Calculations with MEAM in LAMMPS were made for one candidate after another, to find among 9 films with (0001) faces one with a surface energy of 2.113 J/m² within 0.080 J/m².

The following table gives the mean nearest-neighbour distance of the candidates, as found in earlier calculations.

```
candidate       crystal structure    film  mean nearest-neighbour distance (Å)
Co(0001)                 P6_3/mmc   9.9 Å                               2.4624
Fe2Ni(0001)             CdI2 type   9.7 Å                               2.4021
Pb(0001)                      hcp  11.7 Å                               3.4132
Ag(0001)                 P6_3/mmc  11.9 Å                               2.8470
MnFe2Ni9(0001)              P-3m1  12.1 Å                               2.4823
Fe4CoNi2(0001)               R-3m   5.7 Å                               2.3811
CoCu2(0001)                 P-3m1   6.3 Å                               2.5263
Ti(0001)                      hcp   6.9 Å                               2.9092
Li(0001)                     R-3m   7.4 Å                               3.0162
```

Earlier results for films with (0001) faces had shown that those with a larger mean nearest-neighbour distance mostly had a lower surface energy. This guided the choice of candidates.

Calculation began with Li(0001), whose surface energy came out at 0.369 J/m². A result that low called for a smaller mean nearest-neighbour distance. The next candidate, Fe2Ni(0001), with a mean nearest-neighbour distance of 2.4021 Å, gave 2.294 J/m². A linear estimate through the last two results suggested a mean nearest-neighbour distance near 2.4598 Å. The nearest remaining candidate, Co(0001) at 2.4624 Å, yielded 2.098 J/m². This was the crystal that had been looked for, and the search ended.